# Longitudinal speed of sound among crystals that contain magnesium

Among 12 crystals that contain magnesium, which has a longitudinal speed of sound of 8.25 km/s, within 0.20 km/s? We calculate the longitudinal speed of sound for one candidate after another with r2SCAN+rVV10 in the unnamed code.

The table lists the mean nearest-neighbour distance of every candidate, taken from earlier calculations.

```
candidate     structure  mean nearest-neighbour distance (Å)
Mg3Cd        Cu3Au type                               3.1135
MgSiP2            I-42d                               2.3218
MgBe3O4           I-42m                               1.6915
MgHfAl2O6        P4/mmm                               1.9437
MgZnCd2S2O2        Amm2                               2.1136
Mg3Al        Cu3Au type                               3.0767
MgZnSn2O6            R3                               2.0281
MgZnCd2O4          Amm2                               2.0090
MgTiO3              R3c                               1.8872
BaMg4Si3         P4/mmm                               2.7653
MgHf2ZnO6            R3                               2.0283
MgCoO3              R-3                               1.8825
```

In earlier results for crystals that contain magnesium, crystals with a larger mean nearest-neighbour distance mostly have a lower longitudinal speed of sound. This rule, which applies to crystals that contain magnesium, directs the search.

A first calculation, for MgHf2ZnO6, yields a longitudinal speed of sound of 5.76 km/s.

The result falls short of the target. We therefore choose MgBe3O4, whose mean nearest-neighbour distance is smaller (1.6915 Å), and obtain 10.54 km/s.

The line through the two most recent results reaches the target near a mean nearest-neighbour distance of 1.8529 Å. We take MgCoO3 (1.8825 Å) and obtain 8.27 km/s.

This crystal is the one sought, and the search ends.